This entry records a search for the share of Al replaced by In at which AlP (zinc blende) has a density of 4.01 g/cm³, to within 0.20 g/cm³. All runs use GFN1-xTB in tblite. The accessible settings are limited to 0, 25, 50 and 100 %, and the answer is therefore confined to these values.

Starting at 100 %, the calculation yielded 4.54 g/cm³.

Because the first run was made at the extreme setting and its result was too high, the search can proceed in one direction only. The run at 25 % followed and gave 2.93 g/cm³.

With the target between the values at 25 % and 100 %, the intermediate setting 50 % was tried. It gave 3.56 g/cm³.

No available setting gives a result within the tolerance. The two settings on either side of the target of 4.01 g/cm³ are 50 % and 100 %, and the closer of them is 50 %, which gave 3.56 g/cm³. Linear interpolation between their results indicates a setting of about 73 %.